At which biaxial strain in the (001) plane does the volume per atom of RbK2Mn2F7 (I4/mmm) come to 16.096 Å³, within 0.020 Å³? Calculations with r2SCAN in the unnamed plane-wave code are used to answer this. Calculations are available only at the following settings: 0, +0.5, +1 and +1.5 %.

At 0 %, the first run yields 15.905 Å³.

Because stretching a crystal usually gives it more volume, a value that is too low points the search towards +1 %, where the result is 16.104 Å³.

This is within the tolerance, and the search ends after two runs.

Interpolated between the runs, the setting for exactly 16.096 Å³ is about +0.960 %.